It is to be determined which of 11 crystals that contain palladium reaches a mean nearest-neighbour distance of 2.43 Å, with a tolerance of 0.02 Å. The calculations are run one candidate at a time in CP2K 2026.2, with PBE.

Known values of mean atomic mass for all candidates are given in the following table.

| candidate | structure | mean atomic mass (u) |
|---|---|---|
| Pd2Si | antifluorite | 80.31 |
| BaPd2As2 | P4/mmm | 100.00 |
| LaPd3 | Cu3Au type | 114.54 |
| Ni3Pd3SiGe2 | Pm | 74.30 |
| PdPtGe2 | Pmc2_1 | 111.69 |
| KNaPdH4 | I-4m2 | 24.65 |
| LaPd2As2 | I4/mmm | 100.32 |
| PdTeSe | C2/m | 104.33 |
| Pd3Pt | Cu3Au type | 128.59 |
| Ag3Pd | I4/mmm | 107.51 |
| YInPd | half-Heusler | 103.38 |

Among crystals that contain palladium, a higher mean atomic mass has mostly been found together with a larger mean nearest-neighbour distance in earlier results. The choice of the next candidate was guided by this.

The search is started with Ag3Pd. Its mean nearest-neighbour distance is found to be 2.88 Å. Since the value is too high, a lower mean atomic mass is looked for. Ni3Pd3SiGe2 (74.30 u) is chosen and gives 2.40 Å. The linear estimate from the last two results is a mean atomic mass of about 76.38 u. The remaining candidate nearest to that is Pd2Si, at 80.31 u, and it gave 2.49 Å. Search outcome: no match. According to the guiding rule and the values computed so far, the wanted crystal should have a mean atomic mass in the range 74.30 u to 80.31 u. No candidate left untested falls within this range. The closest value, 2.40 Å, was given by Ni3Pd3SiGe2.